# Finding the biaxial strain in the (111) plane at which Mg3ZnTe4 (P-43m) reaches a target band gap

To find the biaxial strain in the (111) plane that brings the band gap of Mg3ZnTe4 (P-43m) to 2.43 eV (tolerance 0.03 eV), we ran a series of HSE06 calculations in VASP. Each structure had been relaxed with r2SCAN before the present calculations. Within this study, runs can be made at 0, +1.5, +3 and +4.5 % and at no other setting.

Starting from 0 %, we obtain 2.77 eV. +1.5 % was tried next, because the first run, made at the end of the range of settings, gave a value that was too high and left candidates on one side only. It gave 2.59 eV. From a straight line through the two most recent points, the target lies at roughly +2.8 %. At +3 %, the closest setting available, we obtain 2.42 eV. Since this result is within the tolerance, no further runs were needed. In total, the search took three runs.

All calculations from this search appear in the following table, in the order in which they were run.

| strain (%) | band gap (eV) |
|---|---|
| 0 | 2.77 |
| 1.5 | 2.59 |
| 3 | 2.42 |